Suppose we need a crystal with an effective electron mass of 0.499 mₑ, within 0.010 mₑ, and we have 11 crystals of space group P4/mmm to choose from. The effective electron mass is calculated with PBEsol in VASP, one candidate at a time.

We can draw on earlier calculations here, since they give the band gap of every candidate. The table that follows summarizes them.

| candidate | band gap (eV) |
|---|---|
| ZrAl2PbO6 | 1.827 |
| Ba2YTaO6 | 2.425 |
| CaHgF4 | 2.365 |
| K3BaSe2Cl | 1.059 |
| CsNaSn2Cl6 | 0.546 |
| HfSn3O6 | 1.756 |
| CaCdF4 | 4.096 |
| RbLiTa2O6 | 2.111 |
| Ca4AsPO | 1.121 |
| Cs4NiPtH4 | 0.347 |
| Ba3ZrHf2O9 | 3.271 |

To choose among the candidates, we rely on earlier results for crystals of space group P4/mmm. In those, a larger band gap has mostly been accompanied by a larger effective electron mass.

The first candidate is HfSn3O6, and the calculation gives an effective electron mass of 0.249 mₑ. Since the result is too low, the next candidate should have a larger band gap. Ba3ZrHf2O9, at 3.271 eV, gives 0.507 mₑ. So this is the crystal we were looking for, with a result close enough to 0.499 mₑ. The search took two runs.